### A search of crystals of space group P3m1 that contain phosphorus for a prescribed band gap

The target is a band gap of 1.258 eV, with a tolerance of 0.050 eV, and the candidates are 9 crystals of space group P3m1 that contain phosphorus. Their band gap is calculated individually with WC in Elk. The crystal structures had previously been relaxed with r2SCAN. Known values of the mean atomic mass for the candidates are as follows.

```
candidate  mean atomic mass (u)
AlInBiP                   95.44
InB2As2P                  52.88
Al3AsP2                   36.30
AlInP2                    50.94
AlInAsP                   61.92
CsKSn2P2                  78.56
AlInSbP                   73.63
GaB2As2P                  45.36
In2AsP                    83.88
```

Earlier results for crystals of space group P3m1 that contain phosphorus show that those with a higher mean atomic mass mostly have a smaller band gap. This guides the choice of the next candidate.

The search begins with AlInAsP. Its band gap is 1.087 eV.

The value lies below the target. Choosing a lower mean atomic mass, the next candidate is InB2As2P at 52.88 u, giving 0.000 eV.

The rule of thumb fails for InB2As2P, whose result moved away from the target. Factors other than the mean atomic mass evidently contribute, and further candidates are examined. Since the value is too low, the search moves to a lower mean atomic mass and takes Al3AsP2 (36.30 u), which yields 1.241 eV.

Since this crystal matches the target of 1.258 eV, the search concludes with it.